## The share of In replaced by Al at which Ga3In5N8 (P-4) reaches a target mean nearest-neighbour distance

Using MACE-MPA-0 in MACE, we determine the share of In replaced by Al at which Ga3In5N8 (P-4) attains a mean nearest-neighbour distance of 2.01 Å, to within 0.01 Å. We compute this quantity only at 0, 20, 60, 80 and 100 %.

The search begins at 0 %, which yields 2.04 Å. Because the first run sits at an extreme setting and its value exceeds the target, every remaining candidate lies on one side. The next run uses 60 % and yields 1.96 Å.

From a linear estimate, the target lies at about 23 %. The nearest setting we can use is 20 %, and it yields 2.01 Å. With this value inside the tolerance around the target of 2.01 Å, the search concludes.